### The ionisation energy of ZrHf3S8 (single layer) as a function of share of S replaced by Se: work so far

Using rev-vdW-DF2 in CP2K, we search for the share of S replaced by Se that brings the ionisation energy of ZrHf3S8 (single layer) to 5.90 eV, accepting any result within 0.02 eV. The available settings are 0, 12.5, 62.5, 75 and 100 %, and any answer must come from this list.

The first run, at 12.5 %, gives 6.46 eV.

The value is above the target. With only one point we cannot yet see the direction, so the next run was at 0 %, giving 6.71 eV.

Drawing a straight line through the last two results puts the target at roughly 40 %. The next run was therefore at 62.5 %, the nearest available setting, and gives 5.96 eV.

The change went the right way but fell short. Moving on to 75 % gives 5.91 eV.

That meets the target of 5.90 eV within the tolerance, which ends the search after four runs.